Screening crystals of space group I4/mcm for a target maximum zone-centre phonon frequency without LO shift

Among 11 crystals of space group I4/mcm, which one has a maximum zone-centre phonon frequency without LO shift of 800.10 cm⁻¹, to within 30.00 cm⁻¹? Candidates are calculated one after the other with r2SCAN in the unnamed code. The following table lists the candidates and their known mean atomic mass.

```
candidate  mean atomic mass (u)
CuAg2                        93
Ta2Si                       130
KInTe2                      102
InAgS2                       72
RbInS2                       66
NaInTe2                      98
RbInTe2                     114
SrHfO3                       63
SrTiO3                       37
Hf2Ni                       139
YAlO3                        33
```

Among crystals of space group I4/mcm, a higher mean atomic mass has mostly been found together with a lower maximum zone-centre phonon frequency without LO shift in earlier results, and the search is directed accordingly. The first calculation is carried out for Ta2Si and yields a maximum zone-centre phonon frequency without LO shift of 436.53 cm⁻¹. Being below the target, this result points to a crystal with a lower mean atomic mass. CuAg2, whose mean atomic mass is 93 u, gives 262.91 cm⁻¹. For CuAg2, the value departs from the target rather than approaching it. This indicates that other factors besides the mean atomic mass play a role. The search goes on. Since the result falls short of the target, the next candidate should have a lower mean atomic mass. YAlO3, at 33 u, is selected and yields 803.97 cm⁻¹. This is the crystal that was sought, and the search concludes here.